Adjustment of the pressure to reach a chosen minimum direct gap for MgZnO2 (P3m1)

At what pressure does the minimum direct gap of MgZnO2 (P3m1) reach 2.23 eV, to within 0.03 eV? This is answered with a series of PBEsol calculations in FLEUR. Runs are possible at 0, 4, 8 and 16 GPa and at no other setting.

The first run, at 0 GPa, gives 1.72 eV. With the first run at the limit of the range giving too low a value, the remaining settings all lie on one side of it. Of these, 8 GPa is taken next. The result is 1.86 eV. The step was not large enough. Going on to 16 GPa gives 2.23 eV. This meets the target of 2.23 eV within the tolerance, which concludes the search.